Using VASP 6.6.1 with PBEsol, we look for the biaxial strain in the (0001) plane at which the volume per atom of Zr5C2N3 (R-3m) comes to 12.625 Å³, to within 0.040 Å³. At settings other than -2.4, -1.2, 0, +1.2 and +2.4 %, no runs can be done.

First run: 0 %, giving 12.204 Å³.

Next is +2.4 %, chosen because stretching a crystal usually gives it more volume and the value so far is too low. It gives 12.604 Å³.

The target of 12.625 Å³ is met within the tolerance, and the search is complete after two runs.